Which of the crystals that contain aluminium reaches a target band gap

We search 14 crystals that contain aluminium for one with a band gap of 1.6 eV within 0.2 eV, calculating the band gap with PBEsol in Quantum ESPRESSO 7.5 for one candidate at a time. The structures come from a prior relaxation with PBE.

The following table gives the mean atomic mass of each candidate, available before the search.

| candidate | mean atomic mass (u) |
|---|---|
| Al2Ni7Si2 (P-6m2) | 47.36 |
| LaAl2FeO6 (P4/mmm) | 34.47 |
| Sc2Al3GaN6 (C2/m) | 27.05 |
| Al5B2As5P2 (R3m) | 42.36 |
| BaSrAl8 (Cmmm) | 44.08 |
| ScAlO3 (R3c) | 23.99 |
| YAl2BN4 (P3m1) | 26.21 |
| TaAlO4 (C2/m) | 45.32 |
| NbAl2Ni (I-4m2) | 51.39 |
| Ti2Al3 (R-3m) | 35.34 |
| AlGa2InCu2O8 (Pm) | 38.31 |
| AlGa2In2N5 (C222) | 46.61 |
| Ca3Al2N4 (C2/c) | 25.58 |
| ScAl4Ga2InN8 (I4mm) | 32.45 |

In earlier results for crystals that contain aluminium, the band gap is mostly smaller where the mean atomic mass is higher. This guides which candidate we examine next. The first candidate, BaSrAl8, gives 0.0 eV. Since the result is too low, the next candidate has a lower mean atomic mass. For LaAl2FeO6 (34.47 u), we obtain 0.0 eV. The value falls short of the target, and we choose Ca3Al2N4, whose mean atomic mass is lower at 25.58 u. It gives 2.5 eV. The straight line through the last two results meets the target at a mean atomic mass of about 28.78 u, so Sc2Al3GaN6, with 27.05 u, comes next. It gives 1.7 eV. This crystal therefore matches the target of 1.6 eV, and the search stops after four runs.